## Which of the crystals that contain lead has the minimum direct gap we need

Goal: find, among 12 crystals that contain lead, a crystal whose minimum direct gap is 0.627 eV give or take 0.100 eV. Method: HSE03, code: VASP, one crystal per run. The atomic positions and cell shapes used here were obtained earlier with r2SCAN.

Each candidate's mean atomic mass is known in advance and given below.

```
candidate   structure  mean atomic mass (u)
Cu2PbO2          C2/c                    73
ZnPb3Se2S2         Cm                   114
ZrTi2Pb3O9     P4/mmm                    64
SnPb4Te3S2       R-3m                   139
Na2PbO2          C2/c                    57
ZrSnPb2O6        P4mm                    72
HfTiPb2O6        Amm2                    74
Pb3Te2S        I4/mmm                   151
Pb5TeSe2S2      I-4m2                   139
SrTi2PbO6      P4/mmm                    49
ZnPbTeS           R3m                   108
Ti2SnPbO6      P4/mmm                    52
```

To pick candidates we lean on earlier results for crystals that contain lead: those with a higher mean atomic mass mostly have a smaller minimum direct gap.

The first candidate is SrTi2PbO6. Its minimum direct gap comes out as 3.054 eV.

Too high. The next candidate is SnPb4Te3S2, with a higher mean atomic mass of 139 u, and it gives 0.622 eV.

That is within the tolerance, so this is the crystal we were looking for.